At which thickness of a film with (11-20) faces does the surface energy of HfSiC2 (P3m1) come to 1.578 J/m², within 0.020 J/m²? The question is addressed by calculations with LDA, carried out in GPAW. Runs can be carried out at 5, 6.7, 8.3 and 10 Å, and at no other settings.

The first run, at 8.3 Å, gives 1.690 J/m².

The value is too high. Since one run alone does not indicate the direction, a second calculation follows at 10 Å, yielding 1.588 J/m².

In total two runs were needed, as this result falls within the tolerance.